This section locates the pressure at which the calculated minimum direct gap of Mg4GaCuO6 (P2/m) equals 0.85 eV, within 0.01 eV. All runs use PBEsol in VASP. Only the settings 0, 2, 4 and 8 GPa are admissible for the calculations.

The first run, at 8 GPa, gives 0.63 eV. The opening run at the edge of the range produced a value that is too low. With one side excluded, the search continues at 2 GPa, which yields 0.79 eV. A linear estimate from the last two points places the target near -0.2 GPa. We run the closest setting, 0 GPa, and obtain 0.85 eV. The result is close enough to the target of 0.85 eV, so no further runs are needed.